I look for the share of Mo replaced by Cr at which the volume per atom of WMoN2 (R3) comes to 9.464 Å³, within 0.060 Å³, using PBEsol in the unnamed plane-wave code. Only the settings 0, 33.3, 66.7 and 100 % can be calculated here.

The run at 0 % comes first and gives 9.855 Å³. At the extreme setting used first, the computed value is too high. The remaining settings lie on a single side, and 66.7 % is taken next. It gives 9.304 Å³. A straight line through the last two runs reaches the target at about 47 %. The nearest available setting is 33.3 %, which gives 9.579 Å³. The closest result I obtained is 9.579 Å³, for 33.3 %. It is not within the tolerance of the target. The neighbouring settings 33.3 % and 66.7 % bracket 9.464 Å³, and a straight line between their results crosses it at about 47 %.